# A target maximum zone-centre phonon frequency without LO shift among crystals that contain aluminium

Which of 11 crystals that contain aluminium has a maximum zone-centre phonon frequency without LO shift of 718 cm⁻¹, within 10 cm⁻¹? The maximum zone-centre phonon frequency without LO shift is calculated for one candidate at a time with LDA in CP2K 2026.2. Previous calculations supply the bulk modulus for all candidates. They are listed below.

```
candidate	bulk modulus (GPa)
Al7AsP6 (R3m)	86.5
AlGa2Sb2As (P3m1)	59.8
Al2GaAs2P (I-4m2)	78.9
Al5As2P3 (I-4m2)	82.8
AlBSbAs (R3m)	85.4
Al2Ga2Sb3As (R3m)	59.8
Al3P2N (Imm2)	111.5
Al2InAsP2 (I-4m2)	77.9
Sc2AlN3 (P-3m1)	234.4
AlGa2As3 (P3m1)	73.9
Al4P3N (P-43m)	105.7
```

The choice is guided by a trend seen in earlier results for crystals that contain aluminium. In these, the maximum zone-centre phonon frequency without LO shift is mostly higher where the bulk modulus is higher. We begin with AlBSbAs, which gives 612 cm⁻¹. The value lies below the target. A higher bulk modulus is called for, and Al3P2N, at 111.5 GPa, gives 666 cm⁻¹. This is too low, so a crystal with a higher bulk modulus comes next. It is Sc2AlN3, with a bulk modulus of 234.4 GPa, and it gives 716 cm⁻¹. The result falls within the tolerance around the target. This crystal is therefore the one looked for, found after three runs.